We want to find the biaxial strain in the (001) plane at which CaCl2 (fluorite) has a static permittivity of 12.1, to within 0.1. The calculations use PBEsol in Quantum ESPRESSO 7.5. In this set of calculations, runs are possible at 0, +1, +2 and +3 % and nowhere in between.

At 0 %, the first result is 9.8. We started at the edge of the range and landed too low. From here the search can only go one way, so we try +1 %. This gives 10.4.

A linear estimate from the last two points puts the target near +3.8 %, so we run at +3 %, the closest setting, and get 12.0. That is within the tolerance, so the search ends here after three runs.